CaCO3 (R-3c): longitudinal speed of sound against pressure

Question: at which pressure does the longitudinal speed of sound of CaCO3 (R-3c) reach 7.176 km/s, within 0.030 km/s? Calculations with PBEsol in VASP 6.6.1 answer it. Runs are possible only at 0, 2.5, 5 and 7.5 GPa.

At 0 GPa, the first run gives 6.764 km/s. The opening run took the outermost setting and fell short of the target. This leaves a single direction open. Moving to 2.5 GPa gives 6.995 km/s. From the last two runs, a straight line points to about 4.5 GPa. Running at the nearest setting, 5 GPa, gives 7.184 km/s. This is within tolerance of the target, so the search ends.